## Biaxial strain in the (110) plane required for a chosen volume per atom in Ba2TaInO6 (P4/mmm)

The aim is to find the biaxial strain in the (110) plane at which Ba2TaInO6 (P4/mmm) has a volume per atom of 14.71 Å³ to within 0.02 Å³, using PET-OMat-S in UPET. Only -1.5, -1, -0.5 and 0 % can be used as settings for the runs.

The run at 0 % comes out at 14.91 Å³. The current value is too high. As stretching a crystal usually gives it more volume, -0.5 % is the sensible next step, and it gives 14.81 Å³.

A straight line through the last two runs reaches the target at about -1.00 %. The nearest available setting is -1 %, which gives 14.71 Å³. This is close enough to 14.71 Å³, and the search ends after three runs.